At which biaxial strain in the (001) plane does ZrSn3Te2S6 (Cm) have a density of 4.34 g/cm³, within 0.01 g/cm³? Calculations with PBE in VASP provide the answer. It is worth keeping in mind that the runs are limited to a fixed set of settings, namely 0, +1.2, +2.4 and +3.6 %.

At 0 %, the starting point, the result is 4.50 g/cm³.
Our current result is too high. We know from physics that stretching a crystal usually lowers its density. This points to +1.2 % as the next setting, and the calculation gives 4.42 g/cm³.
The linear estimate from the last two runs is about +2.4 %. The nearest available setting is +2.4 %, and there the value is 4.34 g/cm³.
This agrees with the target within the tolerance, which concludes the search.